Of 12 crystals of four elements, which reaches a transverse speed of sound of 3.51 km/s, within 0.10 km/s? Calculations with PET-OMat-S in UPET 0.3.1 answer this, one candidate at a time. The candidates and their known mean atomic mass are as follows.

| candidate | mean atomic mass (u) |
|---|---|
| BaSrLi2Bi2 (P-3m1) | 109 |
| TiNbRu2O8 (Cmmm) | 39 |
| Mg2Cu4Te3S3 (P3m1) | 65 |
| Co4Ir2WMo (Amm2) | 112 |
| TaMoCN (Pmm2) | 76 |
| Mn3Cd2Ni3C2 (P4mm) | 59 |
| ZrHf2MoO8 (Amm2) | 56 |
| HfMo2CN2 (P3m1) | 68 |
| Ta3NbW2C6 (P-62m) | 90 |
| Nb2CoCuSn2 (P3m1) | 91 |
| ZrTi2VN4 (P4/mmm) | 37 |
| Hf2TiNbO8 (Pmmm) | 52 |

Among crystals of four elements, those with a higher mean atomic mass have mostly had a lower transverse speed of sound in earlier results, and the search uses this.

First candidate: BaSrLi2Bi2. Its transverse speed of sound comes out as 1.82 km/s. The result lies below the target, so HfMo2CN2 is tried next, as its mean atomic mass is lower (68 u). It gives 2.87 km/s. Drawing a straight line through the two most recent results points to a mean atomic mass of roughly 43 u. Among the candidates left, TiNbRu2O8 lies closest, at 39 u, and its calculation returned 3.77 km/s. Following a linear estimate, the target should lie at a mean atomic mass of about 47 u. No remaining crystal is closer to this than Hf2TiNbO8, at 52 u. Its result is 3.59 km/s. That is close enough to the target, and this crystal is the one looked for.